**Target minimum direct gap for AlBPN (P3m1): scan of strain along [1-100] under uniaxial stress**

Sought: the strain along [1-100] under uniaxial stress at which AlBPN (P3m1) has a minimum direct gap of 2.19 eV, within 0.01 eV. Calculations with HSE06 in VASP. Before these calculations, all structures were relaxed with PBEsol. Calculations can be run at -1.5, -1, -0.5 and 0 % and at no other settings.

At −1.5 % the value is 2.13 eV. With the value from the extreme setting too low, the search moves inward to −1 %, which gives 2.16 eV. The last two runs, joined by a straight line, put the target near −0.50 %. At −0.5 %, the closest setting available: 2.19 eV. That matches 2.19 eV within tolerance, and the search stops here, after three runs.

The table lists every run in the order performed.

| strain (%) | minimum direct gap (eV) |
|---|---|
| −1.5 | 2.13 |
| −1 | 2.16 |
| −0.5 | 2.19 |